For GaInSe2 (R3m), the minimum direct gap depends on the biaxial strain in the (0001) plane. We look for the setting that gives 0.893 eV, within 0.030 eV, using PBE+D3(BJ) in GPAW. The choice is restricted. Runs are possible at -2.4, -1.6, -0.8 and 0 %, and not at values in between.

The first run, at 0 %, gives 0.362 eV. The opening run, at one extreme of the settings, fell short of the target. Because of this, only settings on one side are left. We try -1.6 % next and obtain 0.703 eV. The last two runs define a straight line. It meets the target at about -2.49 %, so we take the nearest setting, -2.4 %. The result is 0.879 eV. At -2.4 % we obtain 0.879 eV, and the target is met. In total the search took three runs.